Take Al3Ga2InN6 (P3m1). We change its strain along [0001] under uniaxial stress until the minimum direct gap is 2.495 eV, within 0.010 eV. The calculations are HSE06@PBE, done in GPAW. One point on the geometry. The structures come from an earlier relaxation with PBEsol. There are runs at -3, -2, -1 and 0 %. Those are the only settings we can use.

At 0 %, the first run gives 2.336 eV.

At the extreme setting used first, the computed value is too low. The remaining settings lie on a single side, and -2 % is taken next. It gives 2.499 eV.

That is close enough to the target. The search took two runs.